The question here is which share of Pd replaced by Li gives Ni2Pd4Ge3 (Amm2) a lattice parameter c of 6.63 Å, within 0.01 Å. We calculate the lattice parameter c with PBEsol, using VASP. Only the settings 0, 6.25, 12.5 and 25 % are open to us for calculations.

We begin with a run at 25 %, which gives 6.70 Å. I start at one end of the range, and the result is too high. This leaves settings on one side only. With 12.5 %, the value becomes 6.63 Å. The run at 12.5 % gives 6.63 Å and so meets the target. In all, we make two runs.